We looked for the thickness of a film with (010) faces at which the surface energy of TiRe (Cmmm) comes to 2.601 J/m², give or take 0.002 J/m². All runs were done with PET-OMAD-S in UPET. The available runs cover 4.6, 9.1, 13.7 and 18.2 Å, and nothing in between or beyond.

A first calculation at 9.1 Å comes out at 2.579 J/m². That is too low, and one run doesn't show which way to go, so a second run follows at 13.7 Å. It gives 2.602 J/m². This is close enough to the target of 2.601 J/m², and the search ends after two runs.